Searching crystals that contain lead for a target formation energy

To determine which of 12 crystals that contain lead has a formation energy of -0.539 eV/atom (tolerance 0.070 eV/atom), successive revPBE calculations were performed in SIESTA 5.4.2, one candidate at a time.

Prior calculations have established the mean nearest-neighbour distance of all the candidates, and we summarise them as follows.

```
candidate            mean nearest-neighbour distance (Å)
Ti2SnPb3O9 (Cmmm)                                  2.134
ZrHfPb2O6 (P4/mmm)                                 2.268
CaPb3 (Cu3Au type)                                 3.571
ZrTi2Pb3O9 (P4/mmm)                                2.161
Ba2TiPbO6 (P4/mmm)                                 2.222
CaTi2PbO6 (Cmcm)                                   2.107
Zr2SnPbO6 (P4/mmm)                                 2.271
ZrTiPb2O6 (P4/mmm)                                 2.173
SrTiSnPbO6 (F-43m)                                 2.168
ZrSnPb2O6 (P4/mmm)                                 2.263
Pb2SeS (Pmm2)                                      3.029
Pb3TeSeS (Imm2)                                    3.092
```

For crystals that contain lead, previous calculations indicate that those with a larger mean nearest-neighbour distance mostly also have a higher formation energy, and the next candidate was chosen on this basis. We began with Zr2SnPbO6, for which the formation energy was calculated to be -2.388 eV/atom. Since the value was too low, CaPb3 was calculated next, its mean nearest-neighbour distance of 3.571 Å being larger. The result was -0.338 eV/atom. With the result above the target, the search moved to Pb3TeSeS, whose mean nearest-neighbour distance is smaller at 3.092 Å, and obtained -0.554 eV/atom. As the value lies within the tolerance, this is the crystal sought, found after three runs.